Among 9 crystals of space group P-4m2, which one has a minimum direct gap of 2.50 eV? The tolerance is 0.09 eV. Candidates are calculated one after another with r2SCAN in VASP. Structural relaxation was done separately, using PBEsol.

For every candidate, the mean atomic mass is known in advance. It is listed below.

```
candidate     mean atomic mass (u)
ZrHfSe4                         98
CdZnS2                          60
ZrHfO4                          56
ZrTi2SnO8                       36
LaTaO4                          64
GaIn3N4                         59
YNbO4                           41
Cs2Pb2Br3Cl3                   103
ZrSiO4                          31
```

For crystals of space group P-4m2, earlier results link the mean atomic mass and the minimum direct gap. Where the mean atomic mass is higher, the minimum direct gap is mostly smaller. This guides the selection. We start with ZrHfSe4. The calculation gives 0.68 eV. Too low, so we move to a lower mean atomic mass. The candidate is CdZnS2, at 60 u. The calculation yields 1.99 eV. A straight line through the last two results puts the target at a mean atomic mass of about 45 u. Of the crystals left, YNbO4 comes nearest with 41 u, and it gives 2.49 eV. This matches the target of 2.50 eV within the tolerance. It is the crystal that was sought.